This search covers 14 crystals of space group I-4m2. The target is a Debye temperature of 485.53 K, within 20.00 K. We run MACE-MPA-0 in MACE for one candidate at a time.

Each candidate has a known mean atomic mass. You find it in the following table.

```
candidate	mean atomic mass (u)
In3AsP2	80
AlB2PN2	18
Al3SbAs2	59
LuCoCuP2	72
Cd3Se2S	88
YTaGe2O8	45
MgScSe2I	71
Al3Ga4BiAs6	73
Zn4CdS5	53
In5SbAs4	100
ZrHfSiGeO8	42
AlIn2AsP2	66
GaIn2Sb3	111
HfSi2SnO8	40
```

For crystals of space group I-4m2, earlier results show that a higher mean atomic mass mostly goes with a lower Debye temperature. We use this to pick the next candidate.

We start with Al3Ga4BiAs6. Its Debye temperature comes out as 269.44 K.

This is too low. So we pick a crystal with a lower mean atomic mass: ZrHfSiGeO8, with 42 u. It gives 555.26 K.

The linear estimate for the mean atomic mass is about 50 u. No crystal left matches it exactly. Zn4CdS5 comes closest with 53 u and gives 307.18 K.

A linear estimate from the last two results gives a mean atomic mass of about 45 u. Among the crystals left, YTaGe2O8 is nearest, at 45 u. It gives 508.08 K.

After four runs, no crystal was found. The results point to a mean atomic mass from 45 u to 53 u. None of the remaining candidates falls in this window. YTaGe2O8 came closest, at 508.08 K.